This search finds the strain along [0001] under uniaxial stress for which GaAlN2 (R-3m) reaches a mean nearest-neighbour distance of 2.051 Å, with a tolerance of 0.001 Å. Runs use PET-MAD-S 1.6 in UPET 0.3.1. Runs are possible only at -0.8, 0, +0.8 and +1.6 %.

The search begins at 0 %, with a result of 2.047 Å.

The current value is too low, and stretching a crystal usually moves its atoms apart. The search therefore moves to +1.6 %. The result there is 2.055 Å.

The last two runs, joined by a straight line, meet the target at roughly +0.80 %. The next run is at +0.8 %: 2.051 Å.

The result lies within the tolerance, and no further runs are needed.